Calculations with r2SCAN+rVV10, performed in VASP, are used to locate the share of Mg replaced by Be at which MgC2 (rutile) has a volume per atom of 12.545 Å³, within 0.100 Å³. Calculations are available only at the following settings: 0, 25, 50, 75 and 100 %.

A first calculation at 100 % yields 9.598 Å³.

With the extreme setting of the first run giving too low a result, every remaining candidate lay on a single side of it. Of these, 50 % was tried next, and the calculation returned 11.165 Å³.

A straight line through the last two runs reaches the target at about 6 %. The nearest available setting is 0 %, which gives 12.584 Å³.

With this result inside the tolerance, the search is complete after three runs.